# Selecting among crystals with the hcp structure by their Young's modulus

Using MACE-MPA-0 in MACE 0.3.16, we went through 12 crystals with the hcp structure one candidate at a time, looking for one with a Young's modulus of 53.7 GPa, within 10.0 GPa.

The volume per atom of each candidate is known from earlier calculations and is listed below.

\begin{tabular}{lr}
\hline
candidate & volume per atom (Å³) \\
\hline
Co & 10.869 \\
Cu & 12.045 \\
Li & 19.964 \\
Be & 7.759 \\
Ni & 10.897 \\
Na & 36.466 \\
Zn & 15.183 \\
Al & 16.458 \\
Fe & 10.058 \\
Os & 14.241 \\
Hf & 22.423 \\
Sn & 27.470 \\
\hline
\end{tabular}

In earlier results for crystals with the hcp structure, candidates with a larger volume per atom mostly had a lower Young's modulus, so we let the volume per atom steer the search.

The first candidate is Co, with a Young's modulus of 241.2 GPa. This is too high, so we turn to a crystal with a larger volume per atom: Li, whose volume per atom is 19.964 Å³. It gives 15.2 GPa. Drawing a straight line through the last two points, we expect the target at a volume per atom of roughly 18.415 Å³. Al, at 16.458 Å³, is the nearest of those remaining and gives 52.2 GPa. That result lies within the tolerance, which makes this crystal the one sought. The search took three runs in total.